I search 11 crystals that contain potassium for a minimum direct gap of 7.511 eV ± 0.200 eV, calculating one candidate after another with PBEsol in VASP 6.6.1.

The table below lists the formation energy of every candidate, taken from earlier calculations.

```
candidate          structure  formation energy (eV/atom)
K4HgP2                  R-3m                      -0.369
K4TaInCl12              R-3m                      -1.634
KMgBi                 P4/nmm                      -0.500
KLaHf2O6               I-42m                      -3.385
KNbS3                    R3m                      -1.002
KLaHf2O6                Pmm2                      -3.404
KH                 rock salt                      -0.218
K4SeS                   R-3m                      -1.077
KLiS                P6_3/mmc                      -1.199
KMgF3       cubic perovskite                      -3.321
ThK2F6                 P-62m                      -3.631
```

Guide for the choice: in earlier results for crystals that contain potassium, crystals with a higher formation energy have mostly had a smaller minimum direct gap.

Starting with KH, I obtain 3.248 eV. Below the target, so the next candidate should have a lower formation energy. KMgF3, at -3.321 eV/atom, gives 7.455 eV. This crystal fits the requirement. Search complete.